At which pressure does the band gap of GaAlN2 (R3m) come to 4.16 eV, within 0.01 eV? We answer this with HSE06@PBE calculations in GPAW 26.7.0. All calculations start from structures relaxed with PBEsol. The settings we can compute are limited to 0, 1.5, 3 and 4.5 GPa.

We start at 0 GPa, which gives 4.03 eV. A first run at the outermost setting gave a value that was too low. The only way to go from there is toward the other end, so we tried 1.5 GPa next and got 4.09 eV. A linear estimate based on the last two runs gives about 3.3 GPa. The closest available choice is 3 GPa, which yields 4.16 eV. This meets the target of 4.16 eV within the tolerance, so no further runs are needed.